Using r2SCAN in VASP, we calculate the effective electron mass of one candidate at a time, looking among 10 crystals of four elements for one that gives 0.75 mₑ within 0.02 mₑ. The table below lists the band gap of each candidate, taken from earlier calculations.

```
candidate           band gap (eV)
Al2BAsP2 (P3m1)               0.9
SrSn2PbO6 (P4/mmm)            2.2
Al2Ga2InN5 (Cm)               2.1
Mg3Cd3Te5Se (P3m1)            1.2
K3NaIn4Te8 (P422)             1.3
Cd4Pb2Se3S3 (P3m1)            1.6
Ta2AsPO10 (C2)                4.2
Y4Zr3HfO14 (R-3m)             3.5
Ba2Na2CS (P-6m2)              0.5
AlGaSbP (Cm)                  0.6
```

Among crystals of four elements, earlier results show that the effective electron mass is mostly larger when the band gap is larger. This guides our choice of candidate.

We start with Ba2Na2CS. The calculation gives 0.26 mₑ.

Since the value falls short, we look for a larger band gap. Y4Zr3HfO14 has 3.5 eV, and its result is 0.75 mₑ.

This crystal matches the target closely enough, and the search is complete.